A target formation energy among crystals of space group P4/mmm that contain oxygen

To find which of 12 crystals of space group P4/mmm that contain oxygen reaches a formation energy of -1.8585 eV/atom within 0.0600 eV/atom, calculations with HSE06 in VASP are made candidate by candidate. For each candidate, earlier calculations give the volume per atom shown in the table.

```
candidate	volume per atom (Å³)
YMgNO	12.56
Sr2HfTiO6	12.88
Sr2NbAlO6	11.86
CaSn2PbO6	13.24
ZrSnPb2O6	13.91
LaLuAl2O6	10.28
CeSnO4	12.04
NaSr2AuO4	14.83
Sr2TaAlO6	11.92
SrCaSn2O6	13.17
Sr2ZrSnO6	13.79
Sr2LiAuO4	13.95
```

Among crystals of space group P4/mmm that contain oxygen, a larger volume per atom has mostly gone with a higher formation energy in earlier results, and this guides the search. The search starts with Sr2NbAlO6, which gives -3.0985 eV/atom. Next, because the value is too low, comes Sr2LiAuO4, whose volume per atom of 13.95 Å³ is larger. Its result is -1.9175 eV/atom. The crystal thus meets the target within the tolerance, and the search ended.